# Which of the films with (110) faces has the wanted ionisation energy

The target is an ionisation energy of 4.51 eV, within 0.10 eV, and the candidates are 8 films with (110) faces. Calculations with PBEsol in Quantum ESPRESSO are run for one of them at a time. From earlier calculations we already know the band gap of every candidate. They are collected here.

| candidate | crystal structure | film | band gap (eV) |
|---|---|---|---|
| K2PtCl6(110) | Fm-3m | 13.7 Å | 1.7 |
| SiSn(110) | zinc blende | 8.5 Å, H-capped | 1.2 |
| SiGeO4(110) | C222_1 | 10.0 Å | 3.8 |
| Sc4GaN5(110) | C2/m | 5.9 Å | 1.1 |
| ZrSiO4(110) | I4_1/amd | 4.7 Å | 4.0 |
| CsBr(110) | CsCl type | 9.0 Å | 3.9 |
| InSb(110) | zinc blende | 13.8 Å | 0.5 |
| NbBO4(110) | I4_1/amd | 8.8 Å | 2.7 |

Earlier results for films with (110) faces show that those with a larger band gap mostly have a higher ionisation energy, and this guides the choice. First we calculate Sc4GaN5(110) and obtain 3.50 eV. Since the value is too low, we pick a candidate with a larger band gap. That is K2PtCl6(110), at 1.7 eV, which yields 6.91 eV. If we draw a straight line through the last two results, the target falls at a band gap of roughly 1.3 eV. The closest candidate left is SiSn(110), at 1.2 eV, which yields 4.56 eV. This is the crystal we were looking for, and the search ends here.